A Debye temperature of 610 K, to within 20 K, is sought among 10 crystals of space group P4/mmm. Each candidate in turn is calculated with PET-MAD-S 1.6 in UPET. The following table lists the mean nearest-neighbour distance of the candidates, drawn from calculations carried out earlier.

\begin{tabular}{lr}
\hline
candidate & mean nearest-neighbour distance (Å) \\
\hline
CsRbClF & 3.1287 \\
ScInN2 & 2.2856 \\
TiInN2 & 2.2201 \\
AgPd & 2.8173 \\
TiAl & 2.8051 \\
HfAl & 2.9450 \\
CdSnTeS & 2.8842 \\
KWN2F & 2.1628 \\
Sn2SN & 2.6665 \\
ZrAl & 2.9793 \\
\hline
\end{tabular}

The choice is guided by earlier results for crystals of space group P4/mmm: within that group, those with a larger mean nearest-neighbour distance mostly show a lower Debye temperature.

Beginning with CsRbClF, the result is 172 K.

That falls short, so the next candidate is TiInN2, with a smaller mean nearest-neighbour distance of 2.2201 Å. The calculation gives 610 K.

Being within the tolerance, this crystal satisfies the search, and no further candidates are examined.